A search of crystals of space group Cmc2_1 for a specified minimum direct gap

From 9 crystals of space group Cmc2_1, a crystal is to be identified whose minimum direct gap is 1.427 eV, within 0.050 eV. The minimum direct gap is obtained one candidate at a time from vdW-DF-cx calculations in SIESTA 5.4.2. Already known for all candidates is the mean atomic mass, listed in the table below.

| candidate | mean atomic mass (u) |
|---|---|
| Rb2PbO3 | 71 |
| K2PbO3 | 56 |
| ScHO2 | 19 |
| ZnGeO2 | 43 |
| Cs2PbO3 | 87 |
| GeSnSe2 | 87 |
| MgGeO2 | 32 |
| Na2NiO2 | 27 |
| Ga3P2N | 48 |

The choice is guided by earlier results for crystals of space group Cmc2_1: where the mean atomic mass is higher, the minimum direct gap mostly takes a smaller value.

1. The first candidate is ZnGeO2, whose minimum direct gap comes out as 2.034 eV.
2. Since the value is too high, a candidate with a higher mean atomic mass is chosen, namely K2PbO3 (56 u). The calculation gives 1.193 eV.
3. The last two results suggest, by a linear estimate, a mean atomic mass of about 52 u. Ga3P2N is closest among those left, at 48 u. It yields 1.472 eV.

As this agrees with the target value of 1.427 eV within the tolerance, this crystal is the one sought.